The question is which of 11 crystals of four elements has an effective electron mass of 0.160 mₑ, within 0.010 mₑ. The effective electron mass is calculated with AM05 in SIESTA, one candidate at a time.

The minimum direct gap for each candidate, from earlier calculations:

```
candidate	structure	minimum direct gap (eV)
NaBiTeSe	P3m1	0.94
RbCaIBr2	Pmma	3.78
Al6GaAs6N	Cm	0.61
RbLiTa2O6	Fm-3m	2.06
NaAl2AgTe4	I-4	1.58
Li3LaAsP	P3m1	0.78
Lu2CdSiO6	R-3	3.59
ZnBe3SO3	Pm	1.74
AlCd2AgTe4	I-42m	0.98
HfSnPb2O6	I4mm	2.65
AlGa3SbAs3	Cm	0.35
```

Earlier results for crystals of four elements point to a rule that holds for most of them: a larger minimum direct gap goes with a larger effective electron mass. The candidates were picked on that basis. For AlCd2AgTe4, the first candidate, the result is 0.089 mₑ. Below the target. ZnBe3SO3 has a larger minimum direct gap, 1.74 eV, and gives 0.402 mₑ. That is too high, so the next candidate has a smaller minimum direct gap: NaAl2AgTe4, at 1.58 eV. It gives 0.158 mₑ. This is the crystal in question. The search is finished after three runs.